This entry seeks a crystal with a longitudinal speed of sound of 4.544 km/s, within 0.070 km/s, among 14 crystals that contain iron. Each candidate is calculated in turn with PET-OMat-S, using UPET.

The mean nearest-neighbour distance of each candidate is known from earlier calculations and is listed below.

```
candidate,structure,mean nearest-neighbour distance (Å)
FeNi3Pt4,P-4m2,2.64
Fe2CoPt5,I4/mmm,2.72
FeAu7,Fm-3m,2.91
ZrFe2PbO6,R3,2.06
FeNi2Pt,Pmma,2.50
FeNi3Pt4,P4mm,2.59
Fe3Ge2Pb,P6/mmm,2.52
CrFeCN,P3m1,1.90
Fe4Pt,I4/mmm,2.51
FeTeSe,Pmn2_1,2.45
GaFe6Si,R-3m,2.41
Mn2Fe5Co3,P4/mmm,2.45
FeNi4Pd2Pt,P4mm,2.54
Fe9CoPdPt,Pm,2.49
```

In earlier results for crystals that contain iron, those with a larger mean nearest-neighbour distance have mostly shown a lower longitudinal speed of sound. The search makes use of this. Starting with Mn2Fe5Co3, one obtains 5.924 km/s. The result exceeds the target. The next candidate is therefore FeAu7, whose mean nearest-neighbour distance is larger at 2.91 Å, and it yields 3.007 km/s. From the last two results, a linear estimate suggests a mean nearest-neighbour distance of about 2.67 Å. The remaining candidate nearest to this is FeNi3Pt4 (P-4m2) (2.64 Å), giving 4.500 km/s. With the target of 4.544 km/s met within the tolerance, the search ends here, after three runs, with this crystal.